This record addresses the following question: at which biaxial strain in the (0001) plane does the mean nearest-neighbour distance of MgTiO3 (R-3) reach 1.9032 Å, within 0.0020 Å? The answer is determined by calculations with PBE in VASP 6.6.1. The search is restricted to the computed settings, namely -2, -1, 0, +1 and +2 %.

A first calculation at 0 % gives 1.9131 Å. As stretching a crystal usually moves its atoms apart, and the value obtained so far was too high, the search continued with -1 %. The result was 1.9044 Å. With this result the target of 1.9032 Å is met within the tolerance, and the search ends.